Looking through crystals that contain cadmium for a set mean nearest-neighbour distance

Among 14 crystals that contain cadmium, we look for a mean nearest-neighbour distance of 2.7914 Å, within 0.0300 Å. Calculations with r2SCAN in VASP handle one candidate at a time.

The following table lists the known mean atomic mass of each candidate:

```
candidate,structure,mean atomic mass (u)
Cd2SeS,R3m,84
Zn2CdSb2,P-3m1,97
Cd3Se2S,I-4m2,88
ZnBeCd3Te4Se,C222,100
YNbCd2O6,Cc,50
Ga4CdSb4S,R3m,91
Ba2CdGe2O7,P-42_1m,54
ZnCdSn2As4,I-4,89
Cd3SeO2,P-3m1,75
Cd3Hg3Te5Se,P3m1,138
CdPbO3,R-3,74
CdAu,WC type,155
Cd3Pb3SeS5,P3m1,100
Zn2CdSe2S,Imm2,72
```

The choice of candidates draws on a trend seen in crystals that contain cadmium. There, a higher mean atomic mass mostly goes with a larger mean nearest-neighbour distance. The first calculation is for Zn2CdSe2S. It yields 2.4101 Å. The result falls short. We turn to a crystal with a higher mean atomic mass: ZnBeCd3Te4Se, at 100 u. Its result is 2.5955 Å. A linear estimate from the last two results points to a mean atomic mass near 130 u. The closest remaining candidate is Cd3Hg3Te5Se, with 138 u. Its result is 2.7997 Å. The result falls within the tolerance. This is the crystal the search set out to find.